It was to be determined at which thickness of a film with (010) faces the band gap of Cd4TeSeS2 (Cm) comes to 2.104 eV within 0.040 eV. Calculations were performed with GPAW 26.7.0 at the r2SCAN level. Calculations can be performed only at the following settings: 4.3, 6.4, 8.6 and 10.7 Å.

Initially, 10.7 Å was used, and 1.779 eV was obtained.

A value below the target was obtained in the first run, which used a setting at one end of the range. The search is therefore continued on the one remaining side, with 6.4 Å. The result is 2.123 eV. The tolerance is met, and the search is concluded with two runs in total.